Sought here is the biaxial strain in the (100) plane at which Co5Ru (C2/m) attains a density of 9.936 g/cm³, within 0.030 g/cm³, as calculated with PET-OMat-S in UPET 0.3.1. Runs are restricted to -3, -2, -1 and 0 %, and no intermediate settings can be computed.

The first run, at -1 %, gives 9.732 g/cm³. Because stretching a crystal usually lowers its density, a value that is too low calls for a move toward -3 %. The run there gives 10.170 g/cm³. According to a straight line through the last two runs, about -1.9 % should meet the target. The run at -2 %, the closest setting, gives 9.921 g/cm³. With this, the search is complete after three runs.

Below, the runs appear in the sequence in which they were carried out.

```
strain (%)  density (g/cm³)
-1                    9.732
-3                   10.170
-2                    9.921
```